# HgSe (wurtzite): share of Se replaced by S required for a given mean nearest-neighbour distance

For HgSe (wurtzite), the mean nearest-neighbour distance is to be brought to 2.5983 Å, within 0.0060 Å, by choice of share of Se replaced by S. Each run is a calculation with PBEsol in the unnamed code. The set of settings for which results can be obtained is limited to 0, 25, 50, 75 and 100 %.

First run: 0 %, result 2.6534 Å. The first run, made at the end of the available range, gave too high a value. This leaves the settings on one side only. Of these, 50 % is next, and it yields 2.5742 Å. A straight line through the last two runs reaches the target at about 35 %. The nearest available setting is 25 %, which gives 2.6019 Å. The deviation from the target 2.5983 Å is within the tolerance. The search ends here.